Finding the thickness of a film with (110) faces at which the ionisation energy of AlAs (zinc blende) is 5.67 eV, within 0.02 eV, took several r2SCAN calculations in GPAW 26.7.0, which I describe below. Runs are possible only at 4, 8, 12 and 16.1 Å, so that is the set of settings to choose from.

My starting point was 12 Å, and the result there was 5.62 eV. The value was too low. A single run says nothing about the direction, so the second run went to 16.1 Å, where the result was 5.61 eV.

Since the last step made things worse, I went to 8 Å on the other side instead, where the result was 5.66 eV. Since this lies within the tolerance, the search was complete after three runs.